Finding a crystal with a chosen maximum zone-centre phonon frequency without LO shift among crystals that contain lead

Using the unnamed code with HISS, I determine which of 8 crystals that contain lead has a maximum zone-centre phonon frequency without LO shift of 703 cm⁻¹, to within 20 cm⁻¹, by calculating one candidate after another.

Before starting, I collect the known mean nearest-neighbour distance of each candidate from earlier calculations in a table.

```
candidate  structure  mean nearest-neighbour distance (Å)
GePbP2         I-42d                               2.4657
SiGePb6O2     P4/mmm                               2.6741
BaSrPb2O6       Imm2                               2.2200
CsPbBr3         Pnma                               3.1043
PbS        rock salt                               2.9746
SiPb2O4       I4/mmm                               2.0068
V6SnPb          Pm-3                               2.5155
BaPb2      CdI2 type                               3.2267
```

Among crystals that contain lead, a larger mean nearest-neighbour distance has mostly gone with a lower maximum zone-centre phonon frequency without LO shift in earlier results. I let this guide my choice.

I start with BaPb2. Its maximum zone-centre phonon frequency without LO shift comes out as 112 cm⁻¹. Too low. The next candidate has a smaller mean nearest-neighbour distance: GePbP2 (2.4657 Å). The result is 405 cm⁻¹. The value is below the target. I move to SiPb2O4, whose mean nearest-neighbour distance is smaller (2.0068 Å), and obtain 740 cm⁻¹. Too high. The next candidate has a larger mean nearest-neighbour distance: BaSrPb2O6 (2.2200 Å). The result is 706 cm⁻¹. With this crystal the target is met, and I end the search after four runs.